We sought the strain along [1-100] under uniaxial stress at which the volume per atom of TiSi4C5 (R3m) reaches 11.242 Å³ to within 0.008 Å³, using GFN1-xTB calculations in tblite. Runs are available at -1, 0, +1 and +2 % and at no other settings.

We began at 0 %, which yielded 11.303 Å³. The value obtained so far was too high. Since stretching a crystal usually gives it more volume, the next run used −1 %, which gave 11.246 Å³. The result is within the tolerance, and no further runs were needed. In total the search took two runs.